**Which of the crystals that contain zinc has the wanted maximum zone-centre phonon frequency without LO shift**

Which of 11 crystals that contain zinc has a maximum zone-centre phonon frequency without LO shift of 435.12 cm⁻¹, within 5.00 cm⁻¹? To find out, we calculate the maximum zone-centre phonon frequency without LO shift with Stillinger-Weber in LAMMPS for one candidate after another.

Earlier calculations give the bulk modulus for every candidate, as shown in the following table.

```
candidate	bulk modulus (GPa)
Zn3CdSeS3 (Cm)	79
ZnCdTeSe (Pmm2)	56
ZnHg2Te2S (Imm2)	55
Zn5HgSe3S3 (P3m1)	76
Zn2Cd3HgSe6 (Cm)	58
Zn3CdTe3Se (P3m1)	53
Zn2Cd3Se2S3 (R3m)	67
ZnCd5SeS5 (Cm)	63
Zn6TeSe4S (P3m1)	80
Zn4TeSe3 (P-43m)	72
Zn4Hg2Te4SeS (C2)	58
```

In earlier results for crystals that contain zinc, the maximum zone-centre phonon frequency without LO shift was mostly higher when the bulk modulus was higher. The next candidate is chosen with this in mind. For the first candidate, ZnCd5SeS5, the maximum zone-centre phonon frequency without LO shift comes out as 420.36 cm⁻¹. Too low. Moving to a higher bulk modulus, the search takes Zn2Cd3Se2S3, at 67 GPa, which returns 425.40 cm⁻¹. A linear estimate from the last two results points to a bulk modulus of about 75 GPa. The closest candidate left is Zn5HgSe3S3, at 76 GPa. It gives 438.41 cm⁻¹. This crystal meets the target of 435.12 cm⁻¹, and the search stops after three runs.